Finding the shear strain between [001] and [100] at which B3PN2 (Imm2) has a given minimum optical phonon frequency

We want the minimum optical phonon frequency of B3PN2 (Imm2) to be 273.1 cm⁻¹, within 0.5 cm⁻¹. The question is which shear strain between [001] and [100] gives this. Calculations with MACE-MPA-0 in MACE answer it. The runs can be done at 0, +1.5, +3 and +4.5 %. No other settings are possible.

The first setting is +3 %. The value there is 278.6 cm⁻¹.

The value is above the target. We do not yet know the direction. A second run at +4.5 % gives 284.1 cm⁻¹.

A linear estimate from the last two runs gives about +1.5 %. The nearest available setting is +1.5 %. There we get 274.8 cm⁻¹.

We moved in the right direction but fell short. We go on to 0 %. The result is 273.4 cm⁻¹.

The result lies within the tolerance. We are done after four runs.